# A screen of mercury-doped crystals by change in volume per atom

Which of 11 mercury-doped crystals has a change in volume per atom of 1.09 %, within 0.04 %? The change in volume per atom is calculated for one candidate at a time. The calculations use PBE in VASP.

The distance to the site's neighbours of every candidate is known from earlier calculations. Here they are.

| candidate | crystal structure | defect | mean distance to neighbours (Å) |
|---|---|---|---|
| GaIn2As2P | P3m1 | Hg-doped, cell of 24 atoms | 2.65 |
| Al3Cu2 | P-3m1 | Hg-doped, +1.6% biaxial strain in the (0001) plane, cell of 45 atoms | 2.84 |
| Sc2AlGaIn2N6 | Pmm2 | Hg-doped, cell of 24 atoms | 2.41 |
| Sc3Al2InN6 | P3m1 | Hg-doped, cell of 36 atoms | 2.28 |
| NaBiO3 | R-3 | Hg-doped, cell of 30 atoms | 2.46 |
| AlGa5As6 | P3m1 | Hg-doped, cell of 36 atoms | 2.63 |
| ZnGeSb2 | P-4m2 | Hg-doped, cell of 32 atoms | 3.07 |
| AlGaIn2O6 | P-6m2 | Hg-doped, cell of 30 atoms | 2.33 |
| AlCuO2 | P6_3/mmc | Hg-doped, cell of 32 atoms | 2.21 |
| Al2PN | P3m1 | Hg-doped, cell of 36 atoms | 2.48 |
| LiAg2AsO4 | I-42m | Hg-doped, cell of 32 atoms | 2.54 |

The choice is guided by earlier results. In mercury-doped crystals, the distance to the site's neighbours and the change in volume per atom mostly move in opposite directions. A larger distance to the site's neighbours points to a smaller change in volume per atom. The first candidate is Hg-doped Sc2AlGaIn2N6. Its change in volume per atom comes out at 1.25 %. This lies above the target. A larger distance to the site's neighbours should help. Hg-doped NaBiO3 is taken next, with a distance to the site's neighbours of 2.46 Å. The result is 1.24 %. The value is too high. The next crystal, Hg-doped Al2PN, has a larger distance to the site's neighbours: 2.48 Å. It gives 1.82 %. Against the rule of thumb, Hg-doped Al2PN moved the result away from the target. The distance to the site's neighbours is not the only factor. The search continues. Since the result is too high, the next candidate has a larger distance to the site's neighbours. Hg-doped AlGa5As6 (2.63 Å) gives 1.10 %. This is the crystal we were looking for.